Among 14 crystals of four elements, one with a mean nearest-neighbour distance of 2.5330 Å, within 0.0100 Å, is sought. The mean nearest-neighbour distance is obtained with Stillinger-Weber in LAMMPS, one candidate per run.

For each candidate, the mean atomic mass is available in advance:

```
candidate	structure	mean atomic mass (u)
Zn2Cd4Te5Se	Pmm2	108.11
Zn2HgTe2Se	P3m1	110.92
Zn4CdSe4S	R3m	72.19
Zn4Hg5Te6S3	P1	118.12
ZnHgTeS	P-4m2	106.41
Hg5TeSe2S2	Imm2	135.26
Cd5HgSeS5	Cm	83.49
Zn5HgTe5S	Cm	99.80
ZnCd3Se2S2	Cm	78.08
Zn3Cd5Se4S4	Cm	75.14
Zn5Cd2SeS6	R3m	58.79
Zn3Cd5SeS7	R3m	66.35
ZnCd2HgTe4	P3m1	125.15
Zn2CdHgTe4	R3m	119.27
```

Among crystals of four elements, a higher mean atomic mass has mostly gone with a larger mean nearest-neighbour distance in earlier results. The choice of candidates follows this trend.

The search starts with Zn3Cd5Se4S4, which gives 2.4786 Å.

To bring the value up, Cd5HgSeS5 is calculated next, with a higher mean atomic mass of 83.49 u. It yields 2.5334 Å.

The value falls inside the tolerance. This is the crystal the search was for.